Which of these 10 sheets that contain antimony has an electron affinity of 4.768 eV, give or take 0.020 eV? One candidate at a time, LDA calculations in SIESTA answer that.

Here is the mean nearest-neighbour distance for each candidate, taken from earlier calculations:

```
candidate	form	mean nearest-neighbour distance (Å)
Sb2Te3	2 layers	3.025
NaSbTeSe	single layer	2.763
BiSbTeSe2	2 layers	2.903
SnSb2Te4	2 layers	3.042
BaSb2Te4	single layer	3.108
LiSbSe2	single layer	2.674
Sb4Te5Se	2 layers	3.001
BiSbTe2Se	2 layers	2.963
Sb2Te2Se	2 layers	2.956
BiSbTe3	2 layers	3.051
```

Earlier results for sheets that contain antimony show that those with a larger mean nearest-neighbour distance mostly have a smaller electron affinity, which helps guide the choice.

1. The first candidate is BiSbTe3, and its electron affinity comes out as 4.559 eV.
2. Since the result is below the target, I picked Sb2Te2Se, with a smaller mean nearest-neighbour distance of 2.956 Å, and got 4.974 eV.
3. The last two results, joined by a straight line, reach the target at a mean nearest-neighbour distance of about 3.003 Å. So next is Sb4Te5Se, with 3.001 Å, giving 4.676 eV.
4. Based on a straight line through the previous two results, a mean nearest-neighbour distance of about 2.987 Å should do it. That makes BiSbTe2Se (2.963 Å) the best choice left, and it gives 4.767 eV.

It falls within the tolerance, so the crystal has been found.